Here the goal is a mean nearest-neighbour distance of 2.049 Å for BaCoO3 (P6_3/mmc), within 0.001 Å, and the setting to vary is biaxial strain in the (0001) plane. All runs use PBEsol in VASP. The available runs are at -1, 0, +1 and +2 %, and computing at any other setting was not possible.

At 0 %, the first calculation comes out at 2.057 Å. Here the physics helps: stretching a crystal usually moves its atoms apart. With the current value too high, the search moves to −1 %, giving 2.050 Å. That matches 2.049 Å within tolerance, so the search is done.